The question was which of 8 crystals of two elements has a band gap of 1.3 eV, within 0.1 eV. We calculated the band gap for one candidate at a time with MS2 in GPAW 26.7.0. The crystal structures had been relaxed with r2SCAN+rVV10 before these calculations.

The mean atomic mass was already known for every candidate and is listed below.

```
candidate,mean atomic mass (u)
CoCl2 (CdI2 type),43.28
GeS (Pnma),52.34
MoTe2 (P6_3/mmc),117.05
GeH (P-3m1),36.82
MoSe2 (P6_3/mmc),84.63
BN (P6_3/mmc),12.41
CoCl2 (R-3m),43.28
CoCl2 (fluorite),43.28
```

Earlier results for crystals of two elements showed that those with a higher mean atomic mass mostly have a smaller band gap. This guided the choice of candidates. We started with MoSe2, which gave 1.0 eV. Too low. The next candidate, GeS, had a lower mean atomic mass of 52.34 u and came out at 1.3 eV. This was the crystal we were looking for, so the search ended after two runs.